This section reports on a search for the biaxial strain in the (001) plane at which Mo2C (Pbcn) attains a mean nearest-neighbour distance of 2.0915 Å, with a tolerance of 0.0007 Å. All runs use MACE-MPA-0 in MACE 0.3.16. Runs are possible at 0, +1, +2 and +3 % and at no other settings.

The initial run was made at 0 % and produced 2.1010 Å. The first run used the setting at one end of the range, and its value came out too high. That leaves only the settings on one side, so +1 % is tried next. It gives 2.0961 Å. On a straight-line estimate through the last two results, the target lies at about +1.9 %. The next run was therefore made at +2 %, the nearest possible setting, and gave 2.0917 Å. This value agrees with the target of 2.0915 Å within the tolerance, and the search ends here.